Task: among 14 crystals of space group P3m1, find one with a volume per atom of 27.9 Å³ to within 0.4 Å³. Candidates are calculated one after another with r2SCAN+D3(BJ)-ATM in the unnamed plane-wave code. The candidates with their known mean atomic mass:

\begin{tabular}{lr}
\hline
candidate & mean atomic mass (u) \\
\hline
In6As5P & 91.21 \\
SiSeS & 46.37 \\
Cd4TeSe3 & 101.77 \\
Zn4SeS3 & 54.58 \\
MgSiN2 & 20.10 \\
MgHg2SeS2 & 94.76 \\
TaMoTeS3 & 83.45 \\
NbWSeS3 & 75.32 \\
Al4Se3S & 47.11 \\
Al2GaP3 & 36.10 \\
WMoSeS3 & 75.82 \\
SiGe4Sn & 72.89 \\
InAgTeO & 91.57 \\
Ga3In5Te2Se2S4 & 82.79 \\
\hline
\end{tabular}

Earlier work on crystals of space group P3m1 suggests a rule of thumb: where the mean atomic mass is higher, the volume per atom is mostly larger too. We follow it here. Run 1 is Cd4TeSe3, and the volume per atom comes out as 30.0 Å³. Too high, so we chose In6As5P, with a lower mean atomic mass of 91.21 u. It gives 27.7 Å³. That settles it: this is the crystal we were looking for.